On the pressure required for a chosen volume per atom in Hf2Nb2VC5 (R3m)

For Hf2Nb2VC5 (R3m), the volume per atom is to be brought to 11.017 Å³, within 0.008 Å³, by varying the pressure. Calculations with PBEsol in VASP supply the values. Runs can be performed at 0, 1.5, 3 and 4.5 GPa and at no other settings.

The search begins at 3 GPa, which gives 10.903 Å³. So far the result is too low. It is known that pressure lowers the volume per atom. The search therefore moves to 0 GPa, which gives 11.014 Å³. The search ends here, after two runs. The result is within the tolerance.